### Matching a wanted density within crystals that contain zinc

Which of 10 crystals that contain zinc has a density of 4.939 g/cm³, within 0.060 g/cm³? The density is calculated with PBEsol in VASP, one candidate at a time. Already known for all candidates is the mean atomic mass:

| candidate | structure | mean atomic mass (u) |
|---|---|---|
| ZnHg3S4 | Amm2 | 99 |
| Zn12Te10SeS | P1 | 90 |
| Zn2GaAgS4 | I-42m | 55 |
| MgZn5Se6 | Pmm2 | 69 |
| ZnAl | CsCl type | 46 |
| ZnCd2Te2Se | P3m1 | 104 |
| MgZnCd2S4 | Pm | 55 |
| Mg4Zn3O7 | Cm | 29 |
| ZnGeAsP | R3m | 61 |
| Ca2Zn3O5 | R3m | 36 |

For crystals that contain zinc, earlier results link a higher mean atomic mass mostly to a higher density. The search uses this to choose candidates.

Ca2Zn3O5 comes first and gives 4.263 g/cm³.

To bring the value up, MgZnCd2S4 with a higher mean atomic mass (55 u) is calculated next: 4.032 g/cm³.

MgZnCd2S4 moved the result away from the target, so the mean atomic mass is not the only factor. The search continues. To bring the value up, Zn12Te10SeS with a higher mean atomic mass (90 u) is calculated next: 5.641 g/cm³.

By a straight line through the last two results, the target lies at a mean atomic mass of about 75 u. MgZn5Se6 (69 u) is nearest and yields 4.963 g/cm³.

With the result inside the tolerance of the target, this crystal is the one sought. The search took four runs.